# Ionisation energy of ZrHfS4 (single layer) as a function of share of S replaced by Se

At what share of S replaced by Se is the ionisation energy of ZrHfS4 (single layer) equal to 5.441 eV, within 0.040 eV? PBE calculations in VASP give the answer. The crystal structures were relaxed beforehand with PBEsol. The available settings are 0, 25, 50, 75 and 100 %, and no others can be run.

First run: 25 %, result 5.976 eV.
The value is above the target. With one run the direction is unknown, so a second run follows at 0 %. It gives 6.333 eV.
Wrong direction. The next run is on the other side, at 50 %, with 5.702 eV.
The last two results, joined by a straight line, hit the target at about 71 %. A run at 75 %, the nearest setting, gives 5.591 eV.
The step helped but not enough. Going further, to 100 %, gives 5.457 eV.
That result is close enough to 5.441 eV. The search stops after five runs.

The table below lists all runs in the order they were made.

```
share replaced (%)  ionisation energy (eV)
25                                   5.976
0                                    6.333
50                                   5.702
75                                   5.591
100                                  5.457
```